The share of Cd replaced by Zn at which CdTe (zinc blende) reaches a target maximum zone-centre vibration frequency

The question here is which share of Cd replaced by Zn sets the maximum zone-centre vibration frequency of CdTe (zinc blende) to 175.7 cm⁻¹, within 1.0 cm⁻¹, and we answer it with LDA calculations in CP2K 2026.2. Only the settings 0, 25, 50, 75 and 100 % are open to calculation.

At 0 %, the first run yields 156.2 cm⁻¹. A first result below the target at the outermost setting leaves only one direction open. The search therefore turns to 50 % and finds 178.4 cm⁻¹.

With the target between the values at 0 % and 50 %, we choose 25 % in between and get 173.2 cm⁻¹. The target of 175.7 cm⁻¹ lies between the results for 25 % and 50 %, two neighbouring settings, but neither result falls within the tolerance. The closer of the two is 25 %, with 173.2 cm⁻¹. A straight line between both results reaches the target at about 37 %.